# Selecting from crystals that contain lithium by refractive index

This entry records a search among 11 crystals that contain lithium for one with a refractive index of 1.90, within 0.03. Candidates are calculated one after another with PBE, using VASP 6.6.1.

For reference, the table below lists the band gap of every candidate from previous calculations.

```
candidate          band gap (eV)
Li3Al2GaO6 (P31m)           1.37
Li6WO6 (R-3)                3.32
Li8SeS3 (Pm-3m)             3.09
CaLiInF6 (P-31c)            5.41
NaLiMgC2O6 (R3)             4.22
Li8HfO6 (R-3)               5.42
CsLiH4SO5 (Cm)              4.49
LiBeSb (P6_3/mmc)           0.95
Li2BrCl (P4/mmm)            5.49
Li2HfMoO6 (R3)              2.49
Li2HIO (Pnma)               4.34
```

Earlier results for crystals that contain lithium show that those with a larger band gap mostly have a lower refractive index, which guides the choice of candidate.

The search starts with CaLiInF6, which gives 1.48. As the result is too low, the search moves to a smaller band gap, choosing Li2HIO (4.34 eV). This gives 1.66. Drawing a straight line through the two latest results gives a band gap of about 2.91 eV. Li8SeS3, with 3.09 eV, is the nearest of those remaining and gives 2.00. On a linear estimate, the target corresponds to a band gap near 3.46 eV. Among the remaining crystals Li6WO6 is closest, at 3.32 eV, and its result is 1.91. With this result the crystal sought has been found, and the search ends.